The question is what shear strain between [100] and [001] brings the mean nearest-neighbour distance of Pb4As (I4/mmm) to 3.2531 Å, give or take 0.0010 Å. It is settled by PBE calculations in VASP. No setting other than 0, +1.5, +3 and +4.5 % can be run.

The first run, at 0 %, gives 3.2585 Å. Since the first run sat at the edge of the available settings and its value was too high, the remaining settings all lie on one side. Of these, +3 % is tried next and gives 3.2462 Å. Drawing a straight line through the last two results puts the target near +1.3 %. At +1.5 %, the nearest available, the value is 3.2525 Å. This lies close enough to the target of 3.2531 Å, and the search stops after three runs.